# Finding the pressure that gives CdSnSe2 (P-6m2) a chosen mean nearest-neighbour distance

My aim was to find the pressure for which the mean nearest-neighbour distance of CdSnSe2 (P-6m2) comes to 2.6451 Å with an accuracy of 0.0030 Å. I did this with r2SCAN+rVV10 in the unnamed plane-wave code. I could only run the calculations at 0, 1.5, 3 and 6 GPa.

The first calculation was at 0 GPa, and the result was 2.6620 Å.

Because pressure usually brings the atoms closer together, and my value was too high, I tried 1.5 GPa next and obtained 2.6470 Å. That is close enough to the target of 2.6451 Å, and the search ended after two runs.